## Thickness of a hydrogen-capped film with (110) faces and the ionisation energy of GeSn (zinc blende)

At which thickness of a hydrogen-capped film with (110) faces does the ionisation energy of GeSn (zinc blende) equal 4.38 eV, within 0.02 eV? The question is answered by PBEsol calculations in VASP. The setting can take only the values 4.3, 6.5, 8.6 and 10.8 Å, and no others are available for calculation.

The initial run is made at 6.5 Å and gives 4.59 eV. This value is too high, and a single run does not show which way to go. A second run is therefore made at 4.3 Å, giving 4.87 eV. The last step went the wrong way, so the next run is made on the other side, at 8.6 Å. It gives 4.46 eV. The change was in the right direction but insufficient. Continuing to 10.8 Å gives 4.39 eV. This satisfies the tolerance. In total the search comprised four runs.